Which of the 11 films with (10-10) faces has an ionisation energy of 3.66 eV, within 0.10 eV? To answer this, candidates were calculated one after another with HSE06@PBE in GPAW. The structures were not relaxed in this step but had already been optimised with PBEsol. Prior calculations have established the band gap of all the candidates, and we summarise them as follows.

| candidate | crystal structure | film | band gap (eV) |
|---|---|---|---|
| CdSe(10-10) | wurtzite | 14.9 Å | 1.81 |
| CdTe(10-10) | P3_121 | 9.1 Å | 1.28 |
| InP(10-10) | wurtzite | 10.8 Å | 1.69 |
| ZnS(10-10) | wurtzite | 9.8 Å | 3.52 |
| Si5S2O8(10-10) | – | 7 Å, S at the surface | 2.63 |
| NaLi2H3(10-10) | P-3m1 | 7.9 Å | 3.01 |
| SiGe(10-10) | wurtzite | 10.1 Å, H-capped | 1.46 |
| AlN(10-10) | wurtzite | 16.2 Å | 4.00 |
| BP(10-10) | wurtzite | 13.8 Å | 1.21 |
| Li6SbAs(10-10) | R-3m | 6.5 Å | 1.08 |
| ZnSe(10-10) | wurtzite | 10.3 Å | 2.72 |

Earlier data for films with (10-10) faces suggest that the band gap and the ionisation energy vary together: where the band gap is larger, the ionisation energy is mostly higher as well. The choice of candidates followed this pattern. The search started with CdSe(10-10), yielding 6.21 eV. With the result above the target, the search moved to Li6SbAs(10-10), whose band gap is smaller at 1.08 eV, and obtained 3.68 eV. This crystal thus satisfies the target of 3.66 eV and concludes the search.